# Matching a target density within crystals of space group P3m1 that contain sulfur

We are looking for a crystal among 8 crystals of space group P3m1 that contain sulfur with a density of 7.515 g/cm³, give or take 0.200 g/cm³. Each candidate is calculated in turn with LDA in SIESTA 5.4.2.

Known mean atomic mass of the candidates:

| candidate | mean atomic mass (u) |
|---|---|
| Zn2CdS3 | 56.56 |
| Mo4Te5SeS2 | 97.07 |
| Al4TeSeS2 | 47.33 |
| CdHg2S3 | 101.63 |
| AlGe2SbS5 | 50.48 |
| PtW2S6 | 83.90 |
| Mo2Se3S | 76.81 |
| ReWSe3S | 106.50 |

The choice is guided by a trend seen in earlier results for crystals of space group P3m1 that contain sulfur: the ones with a higher mean atomic mass mostly have a higher density.

The first candidate, Al4TeSeS2, gives 3.265 g/cm³. The result is below the target, so we move to a higher mean atomic mass and try Mo4Te5SeS2, at 97.07 u. It gives 7.386 g/cm³. So this crystal matches within the tolerance, and the search stops here.